Among 11 crystals of space group Pm-3m, one with a maximum zone-centre phonon frequency without LO shift of 527.3 cm⁻¹ within 20.0 cm⁻¹ is searched for. Each candidate is calculated in turn with PET-OMat-S using UPET 0.3.1.

The mean nearest-neighbour distance of each candidate is known from earlier calculations and is listed below.

| candidate | mean nearest-neighbour distance (Å) |
|---|---|
| Sc3SnN | 2.42 |
| Fe3GeC | 2.02 |
| CdCu3O4 | 2.21 |
| ZnSn3S4 | 2.85 |
| YC6 | 1.54 |
| Li3SbTe4 | 2.99 |
| Ni3NCl3 | 2.30 |
| MgSn3S4 | 2.87 |
| Hf3InN4 | 2.29 |
| La4Se3S | 3.03 |
| Cd4Te3S | 3.00 |

For crystals of space group Pm-3m, earlier calculations indicate that the maximum zone-centre phonon frequency without LO shift is mostly lower where the mean nearest-neighbour distance is larger. Candidates are selected with this in mind. First, Ni3NCl3 is calculated. Its maximum zone-centre phonon frequency without LO shift is 315.5 cm⁻¹. This is too low, so a crystal with a smaller mean nearest-neighbour distance is taken next: Fe3GeC, with 2.02 Å. It gives 676.6 cm⁻¹. A straight line through the last two points meets the target at a mean nearest-neighbour distance of about 2.14 Å. The nearest remaining crystal is CdCu3O4 (2.21 Å), which gives 536.3 cm⁻¹. The crystal sought is thus identified after three runs.